This section searches 9 crystals of space group C222 that contain platinum for one with a volume per atom of 16.8 Å³, to within 0.4 Å³. Candidates are calculated one at a time with PET-OMat-S in UPET 0.3.1.

Each candidate's mean atomic mass is known from the outset and is listed below.

```
candidate      mean atomic mass (u)
V2Zn5Pt                          78
PdPtSn8                         125
Ga8AgPt                          86
Hf2CoPt3Si4                     111
TiAl8Pt3                         71
Al8Cu3Pt                         50
ZnPtSn8                         121
Zr2Ni2PtRuSi4                    71
AuPtGe8                          97
```

The choice was guided by a trend seen in earlier results for crystals of space group C222 that contain platinum, namely that a higher mean atomic mass mostly comes with a larger volume per atom. As a starting point, Al8Cu3Pt is calculated, giving a volume per atom of 15.4 Å³. As this is below the target, the next candidate is TiAl8Pt3, whose mean atomic mass of 71 u is higher. Its calculation yields 17.0 Å³. The result agrees with the target of 16.8 Å³ within the tolerance, and the search among the crystals ends here.